### Transverse speed of sound across crystals of space group R3m: finding a match to the target

The question is which of 11 crystals of space group R3m has a transverse speed of sound of 2.08 km/s, within 0.07 km/s. The transverse speed of sound is calculated for one candidate at a time with SevenNet-l3i5+D3(BJ) in SevenNet 0.13.0. Below are the candidates together with their mean atomic mass, which is known already.

| candidate | mean atomic mass (u) |
|---|---|
| Si4SnC5 | 29.1 |
| Ti2Si3C5 | 24.0 |
| ZnInTlO4 | 64.1 |
| Al2In3As3P2 | 68.5 |
| Ga3In2As4N | 75.3 |
| Ga3In4As7 | 85.2 |
| MgZnAlGa3O8 | 32.4 |
| MgScGaO4 | 29.0 |
| ZnAlTlO4 | 51.5 |
| CdHgTeSe | 129.9 |
| ZnGaTlO4 | 57.6 |

Earlier results for crystals of space group R3m show that those with a higher mean atomic mass mostly have a lower transverse speed of sound, which helps guide the choice of the next candidate.

1. The search begins with CdHgTeSe, for which the transverse speed of sound is 1.22 km/s.
2. As the result lies below the target, the search continues with Ga3In4As7, where the mean atomic mass is lower at 85.2 u, and obtains 2.13 km/s.

Since this meets the target value 2.08 km/s, the search is finished.